My aim was to find a crystal among 13 crystals of two elements with a bulk modulus of 140 GPa, allowing a deviation of 6 GPa. Each candidate was calculated separately with AFQMC in the unnamed plane-wave code.

Earlier calculations give the mean nearest-neighbour distance for every candidate. I list them below.

```
candidate	structure	mean nearest-neighbour distance (Å)
MgO	CsCl type	2.275
InP	zinc blende	2.540
AlAs	zinc blende	2.460
MgO	rock salt	2.105
BeO	zinc blende	1.652
ScN	zinc blende	2.112
Mg2C	antifluorite	2.353
CdS	rock salt	2.709
MgS	zinc blende	2.446
PbS	rock salt	2.958
GaAs	zinc blende	2.448
BAs	zinc blende	2.069
Be2C	antifluorite	1.874
```

Earlier results for crystals of two elements show that those with a larger mean nearest-neighbour distance mostly have a lower bulk modulus. I used this to guide my choice.

The first candidate I calculated was MgS, and its bulk modulus came out as 61 GPa. To bring the result up, I went to Be2C, which has a smaller mean nearest-neighbour distance (1.874 Å). Its result was 209 GPa. From a linear estimate based on the last two results, the target should lie near a mean nearest-neighbour distance of 2.141 Å. The closest remaining candidate was ScN, at 2.112 Å, which gave 144 GPa. So this is the crystal I was searching for, and I stopped at this point.